The task is to find, among 8 crystals of space group C2/m, a crystal with a minimum direct gap of 1.68 eV give or take 0.05 eV. We work through the candidates one by one, using LDA in PySCF. For the geometry, we relied on structures that had already been relaxed with PBE+D3(BJ). We already know the mean atomic mass of all candidates, as the following table shows.

```
candidate  mean atomic mass (u)
LiGaCl4                      36
BiI                         168
BiSbS3                       85
As2Se3                       77
PtSnS4                       74
CdPTe3                      105
SnSeS                        77
AlAuCl4                      61
```

Among crystals of space group C2/m, a higher mean atomic mass usually goes with a smaller minimum direct gap, according to earlier results. This helps us decide which candidate to try next.

First up is BiSbS3. Its minimum direct gap is 0.39 eV. The value lies below the target, so we turn to LiGaCl4, whose mean atomic mass of 36 u is lower. It comes out at 2.98 eV. Drawing a straight line through the last two results, we expect the target near a mean atomic mass of 61 u. The closest remaining candidate is AlAuCl4, at 61 u, which gives 1.65 eV. That makes this crystal the one we wanted, and the search is done.